Choice of pressure for a required lattice parameter c in NaLuTi2O6 (Amm2)

The lattice parameter c of NaLuTi2O6 (Amm2) depends on the pressure. Target: 5.590 Å, tolerance 0.009 Å. Each run is a PBE calculation in VASP. Runs are possible at 0, 2.5, 5 and 7.5 GPa only.

At 0 GPa, the first calculation gives 5.657 Å.

The last result was too high. The next step follows because pressure usually shortens the lattice parameters. It is 2.5 GPa, which gives 5.585 Å.

That meets the target of 5.590 Å within the tolerance. No further runs are needed.